**Matching a required density of states near the Fermi level across crystals that contain tantalum**

To determine which of 9 crystals that contain tantalum has a density of states near the Fermi level of 0.914 states/eV per atom (tolerance 0.030 states/eV per atom), successive r2SCAN calculations were performed in VASP 6.6.1, one candidate at a time. The mean atomic mass, which is already known for every candidate, is listed below.

```
candidate   structure  mean atomic mass (u)
Ta8Co          I4/mmm                 167.4
Zr3TaGe2C2       Cmm2                  78.0
TaPd           P4/nmm                 143.7
TaPd             R-3m                 143.7
TaNi3            Pmmn                  89.3
ZrTaNb2N4       P-6m2                  64.3
TiTaC             R3m                  80.3
Sr2TaBiO6      P4/mmm                  66.1
TaRu3Si2       P4/mmm                  90.1
```

For crystals that contain tantalum, previous calculations indicate that those with a higher mean atomic mass mostly also have a higher density of states near the Fermi level, and the next candidate was chosen on this basis. TaPd (P4/nmm) was calculated first, with a density of states near the Fermi level of 0.501 states/eV per atom. Since the value was too low, Ta8Co was calculated next, its mean atomic mass of 167.4 u being higher. The result was 0.926 states/eV per atom. As the value lies within the tolerance, this is the crystal sought, found after two runs.